For SiC (R3m), the biaxial strain in the (11-20) plane that gives a volume per atom of 10.53 Å³ within 0.01 Å³ is determined with EDIP, using LAMMPS. Calculations can be carried out at 0, +0.5, +1 and +1.5 % and at no other settings.

The initial calculation is performed at 0 % and yields 10.38 Å³. The value obtained so far is too low. Since stretching a crystal usually gives it more volume, +1 % was run next, and 10.53 Å³ was obtained. This is within the tolerance, and the search ends after two runs.